The task is to find, among 10 crystals of space group I-42d, a crystal with an effective electron mass of 0.26 mₑ, to within 0.01 mₑ, calculating one candidate at a time with r2SCAN in VASP.

The earlier calculations give us the minimum direct gap of every candidate, as the table shows:

```json
[
  {"candidate": "InBN2", "minimum direct gap (eV)": 2.21},
  {"candidate": "AgGaS2", "minimum direct gap (eV)": 1.54},
  {"candidate": "Ga2GeS", "minimum direct gap (eV)": 1.15},
  {"candidate": "LiInSe2", "minimum direct gap (eV)": 2.14},
  {"candidate": "SrGeH2O4", "minimum direct gap (eV)": 4.99},
  {"candidate": "GaCuS2", "minimum direct gap (eV)": 1.26},
  {"candidate": "BaGeH2O4", "minimum direct gap (eV)": 5.05},
  {"candidate": "ZnSnP2", "minimum direct gap (eV)": 1.27},
  {"candidate": "B2TeC", "minimum direct gap (eV)": 0.55},
  {"candidate": "CaGeH2O4", "minimum direct gap (eV)": 5.03}
]
```

We lean on earlier results for crystals of space group I-42d here, which show that those with a larger minimum direct gap mostly also have a larger effective electron mass.

The first candidate is AgGaS2, with an effective electron mass of 0.18 mₑ. Since that is too low, InBN2, with a larger minimum direct gap of 2.21 eV, is next. Result: 0.32 mₑ. Following a straight line through the last two results lands at a minimum direct gap near 1.92 eV. LiInSe2, at 2.14 eV, is the nearest remaining match, and it gives 0.25 mₑ. This is the one we wanted, and the search ends after three runs.